Target: a mean nearest-neighbour distance of 2.4894 Å, within 0.0200 Å. Candidates: 12 crystals that contain bromine. Method: PBE+D3(BJ) in VASP, one calculation at a time. The mean atomic mass of each candidate is already known:

```
candidate	structure	mean atomic mass (u)
Cd3HgBr3Cl5	Cm	79.57
Zr2Br5Cl3	P1	68.83
Zr2I3Br3	Pm	100.36
BiSbBr6	C2	101.27
VBrO	Pmmn	48.95
Bi2BrClO2	Imma	94.22
AlCuBr2Cl2	Cm	53.54
ScCuBr2Cl2	Cm	56.53
MgZnBr3Cl	P-1	60.81
NbBr2Cl2	Cm	64.72
LiInBr4	P3m1	73.56
In2PBr	R3m	85.13
```

Earlier results for crystals that contain bromine show a trend. Those with a higher mean atomic mass mostly have a larger mean nearest-neighbour distance. This guides the choice. The first candidate is Zr2I3Br3. Its mean nearest-neighbour distance comes out at 2.7716 Å. Since the result is too high, the next candidate has a lower mean atomic mass. This is Cd3HgBr3Cl5, with 79.57 u. Its result: 2.6973 Å. Too high. Next comes a crystal with a lower mean atomic mass, MgZnBr3Cl (60.81 u). Result: 2.5753 Å. The result is above the target. So the next pick is ScCuBr2Cl2, with a lower mean atomic mass of 56.53 u. It gives 2.5022 Å. The tolerance is met, so this is the crystal we wanted.